## Determining the biaxial strain in the (001) plane that yields a target volume per atom in Fe6Co2Ni3Pt (Pm)

The question considered here is which biaxial strain in the (001) plane brings the volume per atom of Fe6Co2Ni3Pt (Pm) to 11.94 Å³, to within 0.01 Å³. It is answered by calculations in VASP with PBE. Runs were possible at -1.2, 0, +1.2 and +2.4 % only, and the discussion below is confined to these settings.

Beginning at -1.2 %, the first run returns 11.70 Å³. At +1.2 %, the calculation gives 11.87 Å³. This setting was selected because the preceding value was too low and because stretching a crystal usually gives it more volume. From the last two runs, a linear estimate gives about +2.2 %. Of the available settings, +2.4 % lies closest, and it yields 11.94 Å³. As this value is within the tolerance of the target, the search is concluded, having required three runs in total.